Tuning the lattice parameter c of O (C2/m) by pressure

At which pressure does the lattice parameter c of O (C2/m) reach 3.933 Å, within 0.020 Å? HSE06+D3 calculations in VASP answer this. You can run the calculation at 0, 1.5, 3, 4.5 and 6 GPa, but at no other setting.

The run at 6 GPa comes first and returns 3.880 Å. The current result is too low. Because pressure usually shortens the lattice parameters, the step goes to 4.5 GPa. It gives 3.923 Å. The result is close enough to 3.933 Å, and the search ends here.